Here is how I searched the 13 crystals that contain nitrogen for one with an effective hole mass of 0.86 mₑ, to within 0.04 mₑ. Each effective hole mass was calculated separately with PBEsol+D3(BJ) in GPAW. For the structures, I took the ones previously relaxed with PBEsol.

The following table gives the band gap of all the candidates, as found in earlier calculations.

| candidate | structure | band gap (eV) |
|---|---|---|
| Al6GaBN8 | Pm | 3.78 |
| AlBN2 | P3m1 | 3.98 |
| InAlN2 | P3m1 | 0.93 |
| GaAlN2 | Cm | 2.99 |
| AlGaInN3 | Imm2 | 1.19 |
| NaLiH4N2 | Fdd2 | 2.19 |
| Al2GaN3 | Immm | 2.67 |
| Ge2N2O | Imm2 | 2.71 |
| ZnSiN2 | P3m1 | 0.68 |
| AlN | wurtzite | 4.12 |
| NaN3 | C2/m | 3.90 |
| ZnSiN2 | R-3m | 2.24 |
| Al3P2N | Cmc2_1 | 1.80 |

Among crystals that contain nitrogen, a larger band gap has mostly gone with a larger effective hole mass in earlier results, which helped decide which candidate to try.

The first candidate was Al3P2N, with an effective hole mass of 0.60 mₑ.

This was too low, which called for a larger band gap. I chose ZnSiN2 (R-3m) at 2.24 eV, and the result was 0.67 mₑ.

On a straight line through the previous two points the target falls at a band gap of about 3.43 eV. Taking the nearest candidate left, Al6GaBN8 (3.78 eV), gave 0.83 mₑ.

This is therefore the crystal the search was meant to find, reached after three runs.